### Setting the mean nearest-neighbour distance of La2In8Ir (P4/mmm) by variation of strain along [110] under uniaxial stress

The question is at which strain along [110] under uniaxial stress the mean nearest-neighbour distance of La2In8Ir (P4/mmm) reaches 3.0507 Å, within 0.0003 Å. Calculations with PBEsol in VASP 6.6.1 are used to answer it. It should be recorded that runs were possible at -2, -1, 0, +1 and +2 % and at no other settings.

Starting at 0 %, the calculation yielded 3.0490 Å. Since the value so far is too low and stretching a crystal usually moves its atoms apart, the search continued with +2 %. This run gave 3.0507 Å. The target is thus met within the tolerance, and the search concludes.